## Finding a crystal with the wanted band gap among crystals that contain oxygen

Which of 8 crystals that contain oxygen has a band gap of 0.56 eV, within 0.10 eV? We calculate the band gap one candidate at a time with PBEsol+D3(BJ) in GPAW 26.7.0. All calculations start from structures relaxed with PBE.

We already have the mean atomic mass for all candidates, as listed below.

| candidate | mean atomic mass (u) |
|---|---|
| Si2SnO6 (C222) | 30 |
| GeSnO4 (Pmn2_1) | 43 |
| AlI3O9 (P6_3) | 42 |
| SrCuO2 (Cmcm) | 46 |
| ZnCuPb2O6 (R3) | 64 |
| MgI2O6 (P2_1) | 42 |
| SnO2 (Pbcn) | 50 |
| SiSn2CO8 (C2) | 34 |

Among crystals that contain oxygen, a higher mean atomic mass has mostly gone with a smaller band gap in earlier results. We use that to guide the choice. The search begins with AlI3O9. Its band gap is 3.21 eV. Being too high, this points towards a higher mean atomic mass. The candidate ZnCuPb2O6, with a mean atomic mass of 64 u, gives 0.00 eV. Below the target. SrCuO2 has a lower mean atomic mass, 46 u, and gives 0.00 eV. Too low a value calls for a lower mean atomic mass. The candidate GeSnO4, with 43 u, is calculated next and gives 0.61 eV. So this is the one, and no further candidates need checking.